## ZrHfTi2Si4 (Pm): share of Si replaced by As for a specified lattice parameter b

At which share of Si replaced by As does ZrHfTi2Si4 (Pm) have a lattice parameter b of 3.720 Å, within 0.004 Å? This is determined with PBE calculations in VASP 6.6.1. Calculations can be set up at 0, 6.25, 12.5 and 25 % and at no other settings.

At 12.5 %, the result is 3.749 Å. Above target, direction unknown. Next run at 25 %: 3.789 Å. The last two runs, joined by a straight line, meet the target at roughly 3.4 %. The next run is at 6.25 %: 3.732 Å. From a straight line through the last two points, the target lies near 2.3 %. At 0 %, the nearest setting, the result is 3.718 Å. This is close enough to 3.720 Å. The search is complete.

The table gives every run from the preceding steps, ordered as they were performed.

```
share replaced (%)  b (Å)
12.5                3.749
25                  3.789
6.25                3.732
0                   3.718
```